Finding a crystal with a wanted formation energy among crystals of four elements

Which of 12 crystals of four elements has a formation energy of -2.98 eV/atom, within 0.10 eV/atom? We compute the formation energy one candidate at a time with PBE in CP2K.

Each candidate's volume per atom, from earlier calculations:

```
candidate	structure	volume per atom (Å³)
CaMgTi2O6	Imm2	11.033
AlInSbAs	Pmm2	29.863
Al9CuAgIr	P4mm	15.519
Ta2GeSnC2	P3m1	17.367
Sr2ZrPbO6	P4/mmm	15.306
AlGa5Sb2As4	P1	25.965
Sr2ZrTiO6	Amm2	13.778
ZrHfMoSi6	P2	15.393
Ta5WC2N4	Cm	11.502
AlGaBi4Sb6	Pm	33.392
CaMg2CdS4	Cm	26.354
Ni2PdPtGe4	Pm	15.398
```

Earlier results for crystals of four elements show that those with a larger volume per atom mostly have a higher formation energy, which guides the choice. The first candidate is ZrHfMoSi6, with a formation energy of -0.49 eV/atom. Since the value is too high, we pick CaMgTi2O6 with its smaller volume per atom (11.033 Å³) and obtain -2.97 eV/atom. The result is within tolerance, so this is the crystal sought, and the search ends after two runs.